We ask which of 11 crystals of space group P-43m that contain silicon has a transverse speed of sound of 2.993 km/s, within 0.100 km/s. We compute the transverse speed of sound for one candidate at a time with MACE-MPA-0 in MACE 0.3.16.

The table gives the mean nearest-neighbour distance of the candidates, taken from earlier calculations.

| candidate | mean nearest-neighbour distance (Å) |
|---|---|
| SiGe7 | 2.438 |
| Si7Ge | 2.376 |
| V4GaNi4Si3 | 2.369 |
| SiC7 | 1.630 |
| Si3Sn5 | 2.646 |
| Ta3SiC4 | 1.946 |
| Si7C | 2.125 |
| Ti4Pt4SiGe3 | 2.571 |
| Hf3TiNi4Si4 | 2.454 |
| Si5Ge3 | 2.391 |
| Si3SnC4 | 1.950 |

Earlier results for crystals of space group P-43m that contain silicon show that a larger mean nearest-neighbour distance mostly goes with a lower transverse speed of sound. This trend guides the choice of candidates.

Our first candidate, SiC7, yields 7.802 km/s.

Since the value is above the target, we try Ti4Pt4SiGe3, with a larger mean nearest-neighbour distance of 2.571 Å. This gives 2.450 km/s.

Fitting a straight line to the last two results gives a mean nearest-neighbour distance of about 2.476 Å. Of the candidates left, Hf3TiNi4Si4 lies closest with 2.454 Å. The calculation returns 3.039 km/s.

This lies within the tolerance, so this crystal is the one looked for.